The question addressed was at which biaxial strain in the (111) plane the density of Ir (fcc) attains 21.453 g/cm³, within 0.050 g/cm³. It was answered by LAK calculations performed with VASP 6.6.1. Runs are available at -0.75, 0, +0.75 and +1.5 % only.

Initially, 0 % was used, and 21.831 g/cm³ was obtained.

A value that is too high has been obtained up to this point. Since stretching a crystal usually lowers its density, the setting +1.5 % is selected next, and the result is 21.352 g/cm³.

The target falls between the values obtained at 0 % and +1.5 %. An intermediate run at +0.75 % gave 21.589 g/cm³.

No setting is found that meets the tolerance. The results for the neighbouring settings +0.75 % and +1.5 % enclose the target of 21.453 g/cm³ without reaching it closely enough. The best result, 21.352 g/cm³, is recorded for +1.5 %. Linear interpolation gives about +1.18 % as the point where the target would be met.